The task is to identify, from 10 crystals that contain zinc, a crystal whose shear modulus equals 30 GPa within 2 GPa. I proceed candidate by candidate, calculating the shear modulus with PBEsol in Quantum ESPRESSO.

I begin with the mean nearest-neighbour distance of the candidates, known from earlier calculations and given in the table below.

```json
[
  {"candidate": "Mg2ZnCdO4", "structure": "R-3m", "mean nearest-neighbour distance (Å)": 2.150},
  {"candidate": "ZnTe", "structure": "zinc blende", "mean nearest-neighbour distance (Å)": 2.626},
  {"candidate": "CaZn3O4", "structure": "Pm-3m", "mean nearest-neighbour distance (Å)": 2.202},
  {"candidate": "HfZnO3", "structure": "R3c", "mean nearest-neighbour distance (Å)": 2.000},
  {"candidate": "Li2ZnCdAs2", "structure": "P-4m2", "mean nearest-neighbour distance (Å)": 2.605},
  {"candidate": "Mg3ZnO4", "structure": "Cmmm", "mean nearest-neighbour distance (Å)": 2.102},
  {"candidate": "Zn4TeS3", "structure": "P3m1", "mean nearest-neighbour distance (Å)": 2.348},
  {"candidate": "SrZn2As2", "structure": "P-3m1", "mean nearest-neighbour distance (Å)": 2.636},
  {"candidate": "ZnNiPt2", "structure": "P4/mmm", "mean nearest-neighbour distance (Å)": 2.624},
  {"candidate": "Zn2SeS", "structure": "P3m1", "mean nearest-neighbour distance (Å)": 2.353}
]
```

Among crystals that contain zinc, a larger mean nearest-neighbour distance has mostly gone together with a lower shear modulus in earlier results, and I let this guide my choice. The first candidate is HfZnO3, with a shear modulus of 78 GPa. Too high. The next choice is therefore Zn2SeS, with a larger mean nearest-neighbour distance of 2.353 Å. Its result is 31 GPa. This is the crystal I was looking for, so the search ends here, after two runs.